Which biaxial strain in the (001) plane gives Na2CO3 (C2/m) a minimum direct gap of 3.919 eV, to within 0.006 eV? Calculations with PBE in VASP 6.6.1 are used to find out. Consider only -2.4, -1.2, 0, +1.2 and +2.4 %, since runs at any other setting are not possible here.

Start with 0 %. The result is 3.894 eV. This is too low. One run does not show which direction raises the value, so a second run is made at +2.4 %. It gives 3.820 eV.

A straight line through the last two runs reaches the target at about -0.8 %. The nearest available setting is -1.2 %, which gives 3.922 eV. This meets the target: at -1.2 % the value is 3.922 eV. The search took three runs.